### Search over biaxial strain in the (0001) plane for a target volume per atom in BeCdSeS (P3m1)

Sought here is the biaxial strain in the (0001) plane at which BeCdSeS (P3m1) attains a volume per atom of 20.535 Å³, within 0.050 Å³, as calculated with PBEsol in VASP. Only the following settings are available for the runs: -3.6, -2.4, -1.2 and 0 %.

With the first setting, -2.4 %, the value is 19.824 Å³. It is known that stretching a crystal usually gives it more volume. As the current value is too low, the next setting is -1.2 %, and it gives 20.187 Å³.

According to a straight line through the last two runs, about 0.0 % should meet the target. The run at 0 %, the closest setting, gives 20.548 Å³. This lies within the tolerance, and the search ends here.